A crystal with a chosen electron affinity among films that contain copper

Which of 13 films that contain copper has an electron affinity of 2.8 eV, within 0.1 eV? The electron affinity is calculated for one candidate at a time with r2SCAN in VASP.

Previous calculations supply the following values of band gap:

```
candidate         crystal structure    film  band gap (eV)
Cu2AsCl(11-20)                 P3m1   5.0 Å            0.2
CuSi2N3(110)                 Cmc2_1   9.5 Å            2.4
InCd2CuS4(100)                I-42m   8.5 Å            1.1
Zn2CuAs2O8(001)                 P-1   6.3 Å            1.6
LaCuSeO(100)                 P4/nmm   6.0 Å            1.2
Cu2SnTe3(100)                  Imm2   4.3 Å            0.5
CdCu2GeSe4(100)               I-42m   5.7 Å            1.0
CuSbS2(100)                    Pnma  15.0 Å            0.3
ScInCu2O4(11-20)              P-3m1   4.9 Å            0.7
Cu2SiSe3(010)                    Cc  11.6 Å            0.5
InCuTe2(110)                  I-42d   8.9 Å            1.0
CuI(110)                zinc blende  10.5 Å            2.0
CuBr(110)               zinc blende   6.1 Å            1.4
```

Earlier results for films that contain copper show that those with a larger band gap mostly have a smaller electron affinity. This guides the choice among the candidates.

First comes CdCu2GeSe4(100), whose electron affinity is 4.4 eV. To lower the result, we choose CuI(110), whose band gap of 2.0 eV is larger. The calculation gives 2.8 eV. This crystal is therefore the one sought, and the search ends after two runs.